## Finding the strain along [010] under uniaxial stress at which Al3GaIn2P6 (Cm) reaches a target volume per atom

The question here is at which strain along [010] under uniaxial stress the volume per atom of Al3GaIn2P6 (Cm) reaches 22.885 Å³, within 0.020 Å³, and we answer it with GFN1-xTB calculations in tblite 0.8.0. What we have to work with is a fixed set of settings, namely -2, -1, 0, +1 and +2 %.

Beginning at 0 %, the result is 23.086 Å³. The value so far is too high, and since stretching a crystal usually gives it more volume, the next setting to try is -1 %, which gives 22.987 Å³. Following a straight line through the last two results lands us near -2.0 %. Running at the closest setting, -2 %, we get 22.883 Å³. That is within the tolerance of the target, so the search stops here.